The question is which of 12 crystals that contain potassium has a mean nearest-neighbour distance of 2.34 Å, within 0.05 Å. The mean nearest-neighbour distance is calculated with PBE in VASP 6.6.1, for one candidate at a time.

The following table gives the mean atomic mass of every candidate. This property is known in advance.

| candidate | mean atomic mass (u) |
|---|---|
| KSbN2O8 (R-3) | 26 |
| KBS2 (R3m) | 29 |
| KNi2Hg9 (P6/mmm) | 163 |
| KTlBr2 (P-3m1) | 101 |
| KCuTeN2 (P-4m2) | 52 |
| KIn9Co2 (P6/mmm) | 99 |
| CsRbK2I2Br2 (I-4m2) | 89 |
| Rb3KHg2O4 (Amm2) | 76 |
| K2PdF4 (I4/mmm) | 37 |
| K3NaPb8 (P3m1) | 150 |
| Rb3KNi2O4 (Amm2) | 48 |
| K4SeS (P4/mmm) | 45 |

Earlier results for crystals that contain potassium show that those with a higher mean atomic mass mostly have a larger mean nearest-neighbour distance. This guides the choice.

The search starts with KNi2Hg9. It gives 2.87 Å. The value is too high. So the search moves to a lower mean atomic mass. The next candidate is KTlBr2 (101 u), which gives 3.37 Å. The value for KTlBr2 does not follow the rule of thumb. It moved away from the target. Other factors besides the mean atomic mass matter. The search continues. To bring the value down toward the target, we try a lower mean atomic mass. KSbN2O8, at 26 u, gives 1.56 Å. By a linear estimate, the target needs a mean atomic mass of about 58 u. Among the remaining crystals, KCuTeN2 is closest (52 u). It gives 2.36 Å. The value is close enough to 2.34 Å. This crystal is therefore the answer.